The density of Li2SbH2Cl (Pm) should come to 3.2 g/cm³, give or take 0.1 g/cm³. We vary the pressure and compute the density with PET-OMat-S in UPET. The available settings are 0, 2.5, 5 and 7.5 GPa. No other settings can be run.

At 0 GPa, the first run gives 2.5 g/cm³. Because pressure raises the density, a result that is too low calls for a move toward 2.5 GPa. That run gives 2.9 g/cm³. A straight line through the last two runs reaches the target near 4.4 GPa. The closest available setting is 5 GPa, which gives 3.4 g/cm³. No setting meets the target. 2.5 GPa and 5 GPa are neighbours, and the target of 3.2 g/cm³ lies between their results. Neither is within the tolerance. The closest is 5 GPa, with 3.4 g/cm³. A straight line between the two reaches 3.2 g/cm³ at about 4.0 GPa.